# Searching crystals of space group Pnma that contain oxygen for a target minimum direct gap

A minimum direct gap of 3.0 eV is wanted, within 0.1 eV. The candidates are 9 crystals of space group Pnma that contain oxygen. Each is calculated in turn, with LDA in VASP 6.6.1. For the structures, an earlier relaxation with r2SCAN was used. The table below gives the known mean atomic mass of every candidate.

\begin{tabular}{lr}
\hline
candidate & mean atomic mass (u) \\
\hline
SrZrO3 & 45.4 \\
LuTa3O9 & 66.3 \\
Ca2SiO4 & 24.6 \\
Lu3NbO7 & 66.3 \\
Y3NbO7 & 42.9 \\
NaScSe2O6 & 32.2 \\
La3NbO7 & 56.5 \\
Ag3PO4 & 52.3 \\
Na3PO4 & 20.5 \\
\hline
\end{tabular}

Earlier results for crystals of space group Pnma that contain oxygen show that those with a higher mean atomic mass mostly have a smaller minimum direct gap. This is used to guide the choice.

1. The first choice is Ag3PO4, with a result of 0.2 eV.
2. Too low a value is found. Next comes Na3PO4, whose mean atomic mass is lower, at 20.5 u. The result is 3.7 eV.
3. A straight line through the last two results puts the target at a mean atomic mass of about 26.9 u. Of the crystals left, Ca2SiO4 comes nearest, with 24.6 u. It gives 4.2 eV.
4. The rule of thumb fails for Ca2SiO4. Its result lies further from the target. The mean atomic mass alone is not enough. The search proceeds. To bring the result down, the search picks a crystal with a higher mean atomic mass: Y3NbO7 (42.9 u). It gives 3.0 eV.

This crystal is accordingly the one looked for, and no further crystals are examined.